**Biaxial strain in the (001) plane as a means of setting the strain normal to the plane of CuAuBi2S4 (Pm)**

We seek the biaxial strain in the (001) plane at which the strain normal to the plane of CuAuBi2S4 (Pm) equals -1.0 % to within 0.2 %. The calculations use MACE-MPA-0 as implemented in MACE. Runs are limited to -1.5, -0.75, +0.75 and +1.5 %, and no intermediate settings are available.

The first run, at -0.75 %, gives 0.9 %.

Physically, a crystal that is stretched in a plane usually gets thinner across it. As the value so far is too high, the next run was made with +0.75 %, which yields -0.9 %. With this, the target of -1.0 % is met within the tolerance, and the search stops here.